The question is at which pressure the density of Cu3Au (Cu3Au type) reaches 13.02 g/cm³, to within 0.05 g/cm³. Calculations with GPAW at the LDA level are used to answer it. Calculations are, however, available only at 0, 4, 8 and 12 GPa, so the answer must be drawn from these settings alone.

The calculation at 0 GPa returns 12.88 g/cm³. 4 GPa is the setting taken next. The reasoning is straightforward: the value is at present too low, and pressure raises the density. At 4 GPa the calculation gives 13.14 g/cm³. Although the target of 13.02 g/cm³ is bracketed by the results for 0 GPa and 4 GPa, two neighbouring settings, it is not matched within the tolerance by either. The best available is 4 GPa, at 13.14 g/cm³. A linear estimate places the target at about 2.2 GPa.